At which biaxial strain in the (010) plane does the density of Pt8Si7Ge (Cm) come to 12.46 g/cm³, within 0.01 g/cm³? I answered this with calculations using PBEsol in SIESTA. Only -0.5, 0, +0.5 and +1 % can be used as settings.

I started at -0.5 %, which gives 12.55 g/cm³. At this point the result was too high. It is known that stretching a crystal usually lowers its density, so the next run used 0 % and gave 12.50 g/cm³.

A straight line through the last two runs reaches the target at about +0.40 %. The nearest available setting is +0.5 %, which gives 12.45 g/cm³. The value is within the tolerance, so the search was complete after three runs.